### Search for a target Debye temperature among crystals that contain zinc

Target: a Debye temperature of 418.72 K (tolerance 10.00 K) among 16 crystals that contain zinc. I run SevenNet-l3i5 in SevenNet 0.13.0 on one candidate after another.

The volume per atom of every candidate is known from earlier calculations. I list them here.

| candidate | structure | volume per atom (Å³) |
|---|---|---|
| ZnIn2S4 | I-4 | 25.0 |
| ZnCd5Te3Se3 | Cm | 32.0 |
| Ba2ZnWO6 | Fm-3m | 14.1 |
| ZnAl6SnN8 | Pm | 11.4 |
| ZnF2 | rutile | 12.2 |
| ZnCdNiSn | P3m1 | 19.6 |
| MgZnSn2O6 | R3 | 11.8 |
| ZnIn2O4 | spinel | 13.3 |
| MgZn2CuO4 | P3m1 | 12.2 |
| ZnCdGe2O6 | R3 | 11.1 |
| Zn4SiGeO8 | I-4 | 12.2 |
| MgZnCd2Te4 | P3m1 | 34.3 |
| MgZnGe2O6 | C2/c | 11.6 |
| Ca2ZnCdO4 | P4/mmm | 13.1 |
| MgZn2Se3 | P3m1 | 24.8 |
| Zn6Al3GaO12 | Cm | 11.1 |

For crystals that contain zinc, earlier results suggest that the Debye temperature is mostly lower where the volume per atom is larger. I pick candidates on that basis. I begin with Zn4SiGeO8 and get 430.52 K. Too high. I switch to a larger volume per atom, choosing ZnIn2O4 at 13.3 Å³: 419.89 K. This is the crystal sought. Search finished after two runs.